Finding the biaxial strain in the (0001) plane that sets the density of Si3Ge3N8 (P-6)

At which biaxial strain in the (0001) plane does the density of Si3Ge3N8 (P-6) reach 4.30 g/cm³, within 0.01 g/cm³? We answer this with PBE calculations in VASP. The available settings are -2, -1, 0, +1 and +2 %. No other settings can be run.

At 0 %, the first run gives 4.24 g/cm³. So far the result is too low. We know that stretching a crystal usually lowers its density. This points to -1 %, which gives 4.30 g/cm³. The value is close enough. The search ends after two runs.